Finding the share of Pb replaced by Ba that gives PbO (Pbcm) a target formation energy

Calculations with SevenNet-l3i5+D3(BJ) in SevenNet are used to find out at which share of Pb replaced by Ba the formation energy of PbO (Pbcm) equals −1.8786 eV/atom, to within 0.0700 eV/atom. No run can be made at settings other than 0, 25, 50, 75 and 100 %.

The first run, at 0 %, gives −1.1457 eV/atom.

The first run used the setting at one end of the available range, and its result was too high. Only settings on one side of it remain, so the next run uses 25 %, which gives −1.5367 eV/atom.

From the last two runs, a linear estimate puts the target at about 47 %. The run is made at 50 %, the nearest available setting, and gives −1.9192 eV/atom.

That is close enough to the target of −1.8786 eV/atom, and the search stops after three runs.